# The strain along [11-20] under uniaxial stress at which Al4Se3S (P3m1) reaches a chosen uniaxial stress

For Al4Se3S (P3m1), the aim was to find the strain along [11-20] under uniaxial stress at which the uniaxial stress reaches -0.40 GPa, to within 0.09 GPa. The calculations were made with PBE+D3(BJ) in VASP 6.6.1. The calculations can only be carried out at -1, -0.5, +0.5 and +1 %, so the answer is limited to these settings.

The calculation at +0.5 %, the first of the series, gave 0.43 GPa. It is known that more stretching needs more tensile stress. As the value was too high, the next run used -0.5 %, and the result was -0.45 GPa. As this is within the tolerance, no further runs were needed. The search took two runs in total. Between the runs, exactly -0.40 GPa would lie at about -0.443 %, by interpolation.